Calculations with PBEsol in Quantum ESPRESSO were used to determine at which share of K replaced by Cs the lattice parameter a of KCl (rock salt) came to 6.720 Å, within 0.030 Å. Runs were possible at 0, 25, 50, 75 and 100 % and at no intermediate or further settings.

Starting at 50 %, the first result was 6.629 Å.

The value was too low. Since one run alone did not show which way to go, a second run followed at 75 %, giving 6.771 Å. No setting met the tolerance. The neighbouring settings 50 % and 75 % bracketed the target of 6.720 Å, and the nearer result came from 75 %, at 6.771 Å. Linear interpolation between them placed the target at about 66 %.